Finding the pressure that gives BN (zinc blende) the wanted elastic constant C11

Using PET-OMAD-S in UPET 0.3.1, we look for the pressure at which the elastic constant C11 of BN (zinc blende) equals 796.97 GPa to within 4.00 GPa. Keep in mind that calculations are available only at 0, 5, 10 and 20 GPa, so the answer has to be one of these settings.

The calculation at 0 GPa comes out at 707.98 GPa.
A value that is too low at an extreme setting leaves only one direction open. Accordingly, 10 GPa was examined next, and it gave 751.95 GPa.
A linear estimate from the last two points puts the target near 20.2 GPa. We take the closest setting, 20 GPa, and obtain 796.75 GPa.
That is within the tolerance, which ends the search after three runs.